You want to know which of 11 crystals of the CsCl type that contain tungsten comes to a density of 11.95 g/cm³, give or take 0.20 g/cm³. I work through them one at a time with PBE in VASP.

The mean atomic mass is known for all candidates, as listed below.

\begin{tabular}{lr}
\hline
candidate & mean atomic mass (u) \\
\hline
WP & 107 \\
LiW & 95 \\
WI & 155 \\
AuW & 190 \\
WCl & 110 \\
WSn & 151 \\
WBi & 196 \\
TbW & 171 \\
TlW & 194 \\
HgW & 192 \\
WSi & 106 \\
\hline
\end{tabular}

For crystals of the CsCl type that contain tungsten, earlier results show the mean atomic mass and the density mostly rising together. I use this to pick the next candidate.

For HgW, the first candidate, the density comes out at 17.79 g/cm³. The value is too high. Next is LiW, with a lower mean atomic mass of 95 u, and it gives 11.90 g/cm³. It falls within the tolerance, so this crystal is the one, found after two runs.